# A target density among crystals that contain nitrogen

Task: find, among 11 crystals that contain nitrogen, a crystal whose density is 4.22 g/cm³ (tolerance 0.40 g/cm³). Method: PBE, program: VASP 6.6.1, one candidate per run. Known in advance for every candidate: the mean atomic mass.

| candidate | structure | mean atomic mass (u) |
|---|---|---|
| ZrCrN2 | P4/mmm | 42.81 |
| HfNbN2 | R-3m | 74.85 |
| Ta5VN3 | Cm | 110.86 |
| Y2AlGaN4 | Pm | 41.32 |
| Zr2TiN3 | P-3m1 | 45.39 |
| MgMnGe2N4 | Cm | 35.07 |
| YAlGa4N6 | P3m1 | 39.90 |
| Al3AsN2 | Imm2 | 30.65 |
| YScAl2N4 | Cm | 30.48 |
| TaWN2 | P-6m2 | 98.20 |
| Al2GaInN4 | Ama2 | 36.82 |

Earlier results for crystals that contain nitrogen show that those with a higher mean atomic mass mostly have a higher density. This guides the choice of the next candidate.

The search begins with Al2GaInN4, which gives 5.05 g/cm³.

Since the value exceeds the target, we move to a lower mean atomic mass and take Al3AsN2, whose mean atomic mass is 30.65 u. The result is 3.71 g/cm³.

The linear estimate from the last two results is a mean atomic mass of about 33.00 u. The closest remaining candidate is MgMnGe2N4, at 35.07 u, which gives 4.29 g/cm³.

The tolerance is met, and the search ends with this crystal.